Aim: find the biaxial strain in the (0001) plane at which the volume per atom of Al2GaInO6 (R3) reaches 9.680 Å³, within 0.010 Å³. Calculations with MACE-MPA-0+D3(BJ) in MACE answer this. The available settings are -0.8, 0, +0.8 and +1.6 %. No other setting can be run.

Run 1 is at 0 %. It gives 9.784 Å³.

The value so far is too high. Since stretching a crystal usually gives it more volume, the next setting is −0.8 %. It gives 9.685 Å³.

This is close enough. The search stops.